Which of 16 crystals that contain magnesium has a volume per atom of 28.14 Å³, within 0.70 Å³? To answer this, the volume per atom is calculated with r2SCAN in the unnamed plane-wave code for one candidate after another. Below is a table of the candidates and their known mean atomic mass.

```
candidate,mean atomic mass (u)
MgZn3SeS3 (P3m1),49
Mg3P2 (Ia-3),27
Mg3ZnO4 (P4/mmm),25
MgZn2Se3 (Pmm2),65
MgO (Pm-3n),20
Mg2SiGeSn2O10 (Cm),34
MgZn6CdO8 (Cm),41
MgZn2Hg2Te5 (I-4m2),119
MgIn4CdO8 (F-43m),52
MgZnS2 (Pmc2_1),38
KMgF3 (cubic perovskite),24
Mg3ZnSe4 (Cmmm),57
MgZn3Pb2Se6 (P31m),92
MgHgS2 (Cm),72
MgZn (Pmma),45
MgPb2TeO6 (Fm-3m),66
```

Since earlier results for crystals that contain magnesium mostly pair a higher mean atomic mass with a larger volume per atom, the mean atomic mass of each candidate serves as a guide to its volume per atom.

First, MgIn4CdO8 is calculated, giving 13.37 Å³.

That is too low. A candidate with a higher mean atomic mass is needed, so MgZn2Hg2Te5 (119 u) comes next and gives 32.30 Å³.

The result is above the target. We therefore move to a crystal with a lower mean atomic mass, namely MgZn3Pb2Se6 (92 u), which gives 27.96 Å³.

This crystal meets the requirement, and the search ends here.